### Candidates among crystals that contain oxygen for a wanted density

Here is how I searched 10 crystals that contain oxygen for a density of 5.65 g/cm³, within 0.20 g/cm³. The runs used LDA in Quantum ESPRESSO 7.5, one candidate at a time.

The table lists the mean atomic mass of each candidate. These values were known beforehand.

```json
[
  {"candidate": "CsHgAs3O6 (R3)", "mean atomic mass (u)": 59},
  {"candidate": "Sc2O3 (P-3m1)", "mean atomic mass (u)": 28},
  {"candidate": "BaPdO2 (P4/mmm)", "mean atomic mass (u)": 69},
  {"candidate": "YCuO3 (cubic perovskite)", "mean atomic mass (u)": 40},
  {"candidate": "Cr2O3 (R-3c)", "mean atomic mass (u)": 30},
  {"candidate": "HfSnO4 (Cmmm)", "mean atomic mass (u)": 60},
  {"candidate": "Sc2TiZnO6 (R3)", "mean atomic mass (u)": 30},
  {"candidate": "BeO (rock salt)", "mean atomic mass (u)": 13},
  {"candidate": "Na3FeO4 (Pmn2_1)", "mean atomic mass (u)": 24},
  {"candidate": "Y4MgP4O (P-43m)", "mean atomic mass (u)": 52}
]
```

For crystals that contain oxygen, earlier results show a clear trend. A higher mean atomic mass usually means a higher density. So I picked candidates with that in mind. I started with BeO, which gave 3.63 g/cm³. That is too low, so I picked a crystal with a higher mean atomic mass: Cr2O3, at 30 u. It gave 5.67 g/cm³. That matches 5.65 g/cm³ within the tolerance. This is the one. It took two runs.